Screening of films that contain mercury for a given electron affinity

This section searches 13 films that contain mercury for an electron affinity of 3.968 eV ± 0.050 eV. Calculations use r2SCAN in GPAW, one candidate at a time.

The band gap of each candidate is known from earlier calculations:

| candidate | crystal structure | film | band gap (eV) |
|---|---|---|---|
| Cd5HgS6(010) | Cm | 12.6 Å | 1.6 |
| HgPbS2(11-20) | R3m | 4.1 Å | 2.2 |
| ZnHgS2(11-20) | R3m | 7.9 Å | 1.8 |
| Cu2HgI4(101) | I-42m | 5.4 Å | 1.6 |
| ZnCdHgTe3(100) | Imm2 | 9.0 Å | 1.5 |
| MgBeHgS3(11-20) | P3m1 | 7.7 Å | 2.4 |
| CsYHgSe3(110) | Cmcm | 12.2 Å | 2.4 |
| MgHg2Te2S(11-20) | P3m1 | 8.9 Å | 1.5 |
| Cd2HgS3(11-20) | P3m1 | 4.1 Å | 2.1 |
| CdHgSeS(11-20) | R3m | 6.4 Å | 1.4 |
| CdHgS2(100) | Pca2_1 | 10.8 Å | 1.5 |
| MgCdHgTe3(010) | Imm2 | 6.9 Å | 1.7 |
| ZnHg2Te3(010) | Imm2 | 6.7 Å | 1.3 |

Earlier results for films that contain mercury show that those with a larger band gap mostly have a smaller electron affinity. This guides the choice of candidates.

For CsYHgSe3(110), the first candidate, the calculation gives 2.982 eV.

The result falls short of the target. The next choice, Cd5HgS6(010), has a smaller band gap of 1.6 eV and gives 4.485 eV.

Fitting a straight line to the last two points gives a band gap of about 1.9 eV. ZnHgS2(11-20), at 1.8 eV, is the nearest match left. It yields 4.356 eV.

Too high. Next candidate with a larger band gap: Cd2HgS3(11-20) (2.1 eV), result 3.955 eV.

This crystal is the one that was looked for.